Which biaxial strain in the (0001) plane gives AlGaIn2O6 (R3) the minimum direct gap we want

Take AlGaIn2O6 (R3). Which biaxial strain in the (0001) plane gives it a minimum direct gap of 4.092 eV, to within 0.010 eV? We'll find out by running mBJ in VASP. We didn't relax the structures in this step. They'd been relaxed with PBE before. Runs are possible at -3, -2, -1 and 0 %. That's the full list.

Let's begin at 0 %. We get 3.827 eV.

Too low at the extreme setting. So we can drop that end and look only the other way. -1 % is next. The result is 3.932 eV.

We're closer, but not there yet. Keep going, to -3 %. That gives 4.091 eV.

This one is within the tolerance. So we are finished. It took three runs.